# The volume per atom of BP (zinc blende) as a function of strain along [111] under uniaxial stress

For BP (zinc blende) I wanted the strain along [111] under uniaxial stress at which the volume per atom reaches 11.464 Å³, within 0.009 Å³. I searched for it with PBEsol calculations in GPAW. The settings are limited to -1, -0.5, 0, +0.5 and +1 %, so any run has to use one of them.

My first run was at 0 %. It gave 11.563 Å³.

The value so far is too high. Since stretching a crystal usually gives it more volume, I moved to −1 %, which gave 11.470 Å³.

Since this lies within the tolerance, no further runs were needed. The search took two runs in total.